The lattice parameter c of GaCuSe2 (P4/mmm) as a function of share of Se replaced by S

The target is a lattice parameter c of 4.952 Å for GaCuSe2 (P4/mmm), within 0.005 Å. We calculate with PBEsol in GPAW 26.7.0 to locate the share of Se replaced by S that gives it. Runs are available at 0, 25, 50, 75 and 100 % and at no other setting.

The search begins at 25 %, which gives 5.160 Å.

The result is too high. One point does not fix the direction, so we test 0 %, which yields 5.192 Å.

This step goes in the wrong direction. We switch to 75 %, on the opposite side, and obtain 4.963 Å.

Still short of the target, we push on in the same direction to 100 %, which gives 4.938 Å.

The search ends without a suitable setting. The target of 4.952 Å lies between the results for 75 % and 100 %, which are neighbours, but neither falls within the tolerance. The closest is 75 %, with 4.963 Å, and a straight line between the two results reaches the target at about 86 %.

The next table gives each run from the description above in its original order.

\begin{tabular}{lr}
\hline
share replaced (\%) & c (Å) \\
\hline
25 & 5.160 \\
0 & 5.192 \\
75 & 4.963 \\
100 & 4.938 \\
\hline
\end{tabular}